**Search over pressure for a chosen lattice thermal conductivity at 300 K of AlAgO2 (P6_3/mmc)**

For AlAgO2 (P6_3/mmc), the pressure is varied until the lattice thermal conductivity at 300 K reaches 50.52 W/(m K) within 0.90 W/(m K). Each run is a PBEsol calculation in VASP 6.6.1. The data set covers 0, 2, 4 and 8 GPa and no intermediate settings.

At 0 GPa, the starting run gives 41.92 W/(m K). Starting from an end of the range produced a value that was too low, so all remaining candidates lie on one side. Next in line is 4 GPa, with a result of 50.70 W/(m K).

With the target of 50.52 W/(m K) met within the tolerance, the search ends. By interpolation, the setting for exactly 50.52 W/(m K) is about 3.92 GPa.